**Searching crystals of space group Cm for a chosen shear modulus**

This search goes through 11 crystals of space group Cm to find one with a shear modulus of 57.50 GPa, within 0.90 GPa. The shear modulus is calculated with PET-OMat-S+D3(BJ) in UPET, one candidate at a time. Earlier calculations give the mean nearest-neighbour distance of each candidate, listed in the table below.

```
candidate     mean nearest-neighbour distance (Å)
Bi4AsTe3SeBr                                2.938
WMoO4                                       2.046
As4Se3S3                                    2.428
GaIn3Se3S                                   2.555
Sb4Te3Se2S                                  2.882
Ga2InSe3                                    2.520
ZrHfSe3S                                    2.610
Al5As4P                                     2.418
GaIn4AsP4                                   2.486
ZnInCuSe3                                   2.438
Al6SbAs3P2                                  2.420
```

Among crystals of space group Cm, those with a larger mean nearest-neighbour distance have mostly shown a lower shear modulus in earlier results. That rule guides the choice here. Starting with As4Se3S3, the calculation yields 20.29 GPa. Because the result is too low, we choose WMoO4, whose mean nearest-neighbour distance of 2.046 Å is smaller. Its result is 58.02 GPa. That does it: WMoO4 gives 58.02 GPa, within range of 57.50 GPa, after two runs.